Calculations with PET-MAD-S 1.6 in UPET are used to track down the biaxial strain in the (001) plane at which the strain normal to the plane of Mo5Ge3 (I4/mcm) comes to 0.6 %, allowing a margin of 0.1 %. Because runs can only be performed at -1.6, -0.8, +0.8 and +1.6 %, the question comes down to choosing among these settings.

The search begins at +1.6 %, where the result is -1.0 %. So far the result is too low. Physics offers a guide here: a crystal that is stretched in a plane usually gets thinner across it. Following that hint, the next run uses -0.8 % and yields 0.6 %. This result is close enough to the target of 0.6 %, and the search stops.